Question: which of 10 indium-doped crystals reaches a change in volume per atom of -1.034 %, within 0.070 %? I answer it one calculation at a time, with r2SCAN+SOC in the unnamed code.

Each candidate's distance to the site's neighbours, taken from earlier calculations, is shown below.

| candidate | crystal structure | defect | mean distance to neighbours (Å) |
|---|---|---|---|
| Ta2GaC | P6_3/mmc | In-doped, cell of 32 atoms | 3.00 |
| BeAg2SiS4 | I-4 | In-doped, cell of 40 atoms | 2.44 |
| ZnCu2GeSe4 | I-42m | In-doped, cell of 32 atoms | 2.62 |
| TiSnPb2O6 | P4mm | In-doped, cell of 40 atoms | 2.19 |
| Cu2HgSiTe4 | I-42m | In-doped, cell of 40 atoms | 2.78 |
| AlGa3O6 | R3 | In-doped, cell of 40 atoms | 2.12 |
| Cu3Au | Cu3Au type | In-doped, cell of 32 atoms | 2.67 |
| Ba3Al3Ga2 | P6_3/mmc | In-doped, cell of 32 atoms | 2.86 |
| Ti3WSi8 | Amm2 | In-doped, cell of 36 atoms | 2.64 |
| PbSe2 | I4/mcm | In-doped, cell of 24 atoms | 3.15 |

Among indium-doped crystals, a larger distance to the site's neighbours has mostly gone with a smaller change in volume per atom in earlier results. This guides my choice.

First candidate: In-doped Ba3Al3Ga2. Result: 1.268 %. That is above the target. Next is In-doped PbSe2, with a larger distance to the site's neighbours of 3.15 Å. Result: -0.985 %. This crystal meets the target. Done after two runs.